## Screening of gadolinium-doped crystals by substitution energy

To find which of 9 gadolinium-doped crystals has a substitution energy of 3.333 eV within 0.100 eV, calculations with PBEsol in the unnamed code were carried out candidate by candidate. The candidates are listed below together with their distance to the site's neighbours, as determined in earlier calculations.

<table>
<tr><th>candidate</th><th>crystal structure</th><th>defect</th><th>mean distance to neighbours (Å)</th></tr>
<tr><td>MoN</td><td>P6_3/mmc</td><td>Gd-doped, cell of 32 atoms</td><td>2.3121</td></tr>
<tr><td>SrTiO3</td><td>I4/mcm</td><td>Gd-doped, cell of 40 atoms</td><td>2.1513</td></tr>
<tr><td>Ta</td><td>bcc</td><td>Gd-doped, cell of 32 atoms</td><td>2.9210</td></tr>
<tr><td>HfO2</td><td>P4_2/nmc</td><td>Gd-doped, cell of 24 atoms</td><td>2.2899</td></tr>
<tr><td>TiN</td><td>rock salt</td><td>Gd-doped, cell of 32 atoms</td><td>2.2399</td></tr>
<tr><td>BaTiO3</td><td>Amm2</td><td>Gd-doped, cell of 40 atoms</td><td>2.1967</td></tr>
<tr><td>CaF2</td><td>fluorite</td><td>Gd-doped, cell of 24 atoms</td><td>2.3787</td></tr>
<tr><td>Rh</td><td>fcc</td><td>Gd-doped, cell of 27 atoms</td><td>2.7301</td></tr>
<tr><td>WSi2</td><td>I4/mmm</td><td>Gd-doped, cell of 27 atoms</td><td>2.7168</td></tr>
</table>

Earlier results for gadolinium-doped crystals show that those with a larger distance to the site's neighbours mostly have a lower substitution energy. This relation was used to guide the choice of candidates. For Gd-doped MoN, the first candidate, the calculation gave −0.992 eV. This result is too low, so a candidate with a smaller distance to the site's neighbours was taken next: Gd-doped SrTiO3, with a distance to the site's neighbours of 2.1513 Å. It gave 3.326 eV. Since the result corresponds to the target of 3.333 eV, this crystal was taken as the one sought.